## The effective electron mass as a search criterion across crystals that contain germanium

We look among 12 crystals that contain germanium for one with an effective electron mass of 0.580 mₑ, within 0.010 mₑ. The effective electron mass is calculated for one candidate at a time, with r2SCAN+rVV10 in VASP 6.6.1. The table lists the band gap of each candidate, taken from earlier calculations.

```json
[
  {"candidate": "Ge4Se3S", "structure": "Cm", "band gap (eV)": 1.1},
  {"candidate": "GeSnTeS", "structure": "R3m", "band gap (eV)": 0.5},
  {"candidate": "Si2GeO6", "structure": "C2", "band gap (eV)": 5.5},
  {"candidate": "GeSe2", "structure": "Ibam", "band gap (eV)": 1.1},
  {"candidate": "Ge8Te3Se4S", "structure": "Pm", "band gap (eV)": 0.8},
  {"candidate": "ScGe2BiTe5", "structure": "P3m1", "band gap (eV)": 0.7},
  {"candidate": "HfSi2GeO8", "structure": "Pmm2", "band gap (eV)": 3.8},
  {"candidate": "GeSn3Se4", "structure": "Pm", "band gap (eV)": 0.8},
  {"candidate": "ZrGeO4", "structure": "I-4m2", "band gap (eV)": 3.6},
  {"candidate": "GeH", "structure": "P-3m1", "band gap (eV)": 1.3},
  {"candidate": "Zn3GeO4", "structure": "R3m", "band gap (eV)": 0.6},
  {"candidate": "La2GeBr2", "structure": "R-3m", "band gap (eV)": 0.6}
]
```

Among crystals that contain germanium, those with a larger band gap mostly have a larger effective electron mass, according to earlier results. The search uses this trend.

A first calculation, for GeSe2, gives 0.468 mₑ. Below the target, the search moves to a larger band gap and takes ZrGeO4 (3.6 eV). This gives 0.583 mₑ. The tolerance is met. The search is complete after two runs.